At which share of Ta replaced by V does the density of TaC (rock salt) come to 8.489 g/cm³, to within 0.400 g/cm³? Calculations with HSE06 in the unnamed code are used to answer this. Calculations are available only at the following settings: 0, 25, 50, 75 and 100 %.

The initial setting is 25 %, and the corresponding result is 12.630 g/cm³. As the result exceeds the target and the direction of change is not yet known, a further run follows at 50 %, giving 10.614 g/cm³.

A linear estimate based on the last two results places the target near 76 %. The closest setting that can be used is 75 %, and it yields 8.443 g/cm³. The result is within the tolerance, so no further run is needed. In total, three runs were made.